At what share of As replaced by P does GaAlAs2 (P-4m2) reach a Young's modulus of 86.8 GPa, to within 0.6 GPa? Calculations with GFN1-xTB in tblite answer this. Any answer must be taken from the settings that can actually be run, which are 0, 25, 50 and 75 %.

The search begins with a run at 75 %, giving 88.3 GPa. The first run used the setting at one end of the range, and its value came out too high. That leaves only the settings on one side, so 25 % is tried next. It gives 81.0 GPa. Since the results at 25 % and 75 % bracket the target, we try 50 %, which lies between them, and get 86.8 GPa. That is within the tolerance, and the search is complete.